## Progress on adjusting biaxial strain in the (010) plane to bring the volume per atom of Co7PtSiGe7 (Cm) to a target value

We want to find the biaxial strain in the (010) plane at which the volume per atom of Co7PtSiGe7 (Cm) comes to 13.50 Å³, to within 0.01 Å³, using PET-OMat-S calculations in UPET. We can run the calculation at -3, -2, -1 and 0 %, but not at settings between these values.

The first run, at 0 %, gives 13.55 Å³. Our current value was too high. Physics helps here: stretching a crystal usually gives it more volume. That fixes the side of the next setting, -2 %, and the run there gave 13.47 Å³.

A straight line through the last two runs reaches the target at about -1.3 %. The nearest setting available is -1 %, and it gives 13.50 Å³. That result falls inside the tolerance, and the search ends after three runs.